The task is to find the strain along [010] under uniaxial stress at which the minimum direct gap of Al2AsP (Pmn2_1) reaches 1.502 eV, within 0.009 eV. Calculations with PBEsol+D3(BJ) in GPAW 26.7.0 answer it. The geometries were not relaxed in these runs. They had been relaxed with PBEsol before. The search is limited to -2.4, -1.2, 0, +1.2 and +2.4 %. Runs cannot be made at any other setting.

A first calculation at +1.2 % gives 1.566 eV. Too high so far. To find the direction, the next run is at 0 %. The result is 1.526 eV. A straight line through the last two runs reaches the target at about −0.7 %. The nearest available setting is −1.2 %. It gives 1.481 eV. −1.2 % and 0 % are neighbouring settings. The target of 1.502 eV lies between their results. Neither result is within the tolerance. The closest is −1.2 %, at 1.481 eV. A straight line between the two results reaches the target at about −0.6 %.